We want to find, among 9 crystals of four elements, one with a band gap of 0.45 eV, give or take 0.10 eV. I calculate the band gap with RPBE in Quantum ESPRESSO for one candidate after the other. These values were computed on structures that had already been relaxed with LDA. The table below gives the known mean atomic mass of each candidate.

```
candidate  structure  mean atomic mass (u)
LaYSi2O7          C2                    36
Ba2TiSnO6       Amm2                    54
Ba2HfTiO6       Amm2                    60
La2TiRuO6      Fm-3m                    52
Pb3TeSeS        P3m1                   143
Lu2TiGeO6         R3                    57
Cd4PbSeS4      I-4m2                    86
Ba2ZrTiO6       Amm2                    51
Mg2TiGeO6         R3                    27
```

What helps here is that, for crystals of four elements, earlier results show a higher mean atomic mass mostly going with a smaller band gap. I picked candidates on that basis. The first candidate was Cd4PbSeS4, with a band gap of 1.31 eV. That is too high, so the next candidate has a higher mean atomic mass: Pb3TeSeS, with 143 u. It gave 0.42 eV. Since that is close enough to 0.45 eV, this crystal is the one the search was meant to find, and the search ends after two runs.